This search uses PET-MAD-S 1.6 in UPET 0.3.1 to find the share of Pt replaced by Pd at which Cs2Pt3S4 (Fmmm) reaches a lattice parameter b of 10.8024 Å within 0.0100 Å. Only a fixed set of settings is available for the runs, namely 0, 33.3, 66.7 and 100 %.

Our first calculation is at 33.3 %. The result is 10.8962 Å. The value is too high so far. Since one result says nothing about the direction, we try a second setting, 0 %, and obtain 10.9323 Å. That moved us away from the target. We therefore go to the other side, to 66.7 %, and get 10.8033 Å. The value is within the tolerance, which completes the search after three runs.